# Target formation energy in crystals that contain hafnium: a candidate search

The search is for a crystal among 9 crystals that contain hafnium whose formation energy is -2.32 eV/atom within 0.10 eV/atom. Calculations with PBEsol in GPAW are done for one candidate at a time. The following table lists the previously calculated volume per atom of each candidate.

```
candidate	structure	volume per atom (Å³)
HfTi3O8	C2/m	10.91
Hf4ZnGa6Ag	C2/m	16.64
MgZrHf2	Pmm2	21.51
ZrHfGe2O6	R3m	14.04
HfTa2PbSe8	Cm	27.98
HfTiPb2O6	P4mm	13.40
HfAl	WC type	19.09
ZrHfC2O8	I-4m2	9.24
HfTi2VO8	Pmmm	10.82
```

Previous results on crystals that contain hafnium were used as a guide. For these, a larger volume per atom has mostly been accompanied by a higher formation energy.

1. HfAl was calculated first and gives -0.20 eV/atom.
2. The value is too high. A candidate with a smaller volume per atom, ZrHfC2O8 at 9.24 Å³, was calculated next and yields -2.39 eV/atom.

This crystal is thus the one that was sought, found after two runs.